Calculations with Quantum ESPRESSO, using PBEsol, are employed to determine the share of In replaced by B at which the band gap of InN (wurtzite) equals 2.500 eV to within 0.200 eV. Calculations are, however, available only at 0, 33.3, 66.7, 83.3 and 100 %, so the answer must be drawn from these settings alone.

Starting at 0 %, one obtains 0.000 eV.
At the extreme setting tried first, the value came out too low. This leaves only the settings on one side of it, and of these 33.3 % is the next to be tried, yielding 0.970 eV.
Drawing a straight line through the two most recent results, one expects the target at roughly 86 %. At 83.3 %, the nearest available setting, the value is 4.309 eV.
A straight line through the last two runs reaches the target at about 56 %. The nearest available setting is 66.7 %, which gives 2.551 eV.
This agrees with the target of 2.500 eV to within the tolerance, and the search ends after four runs.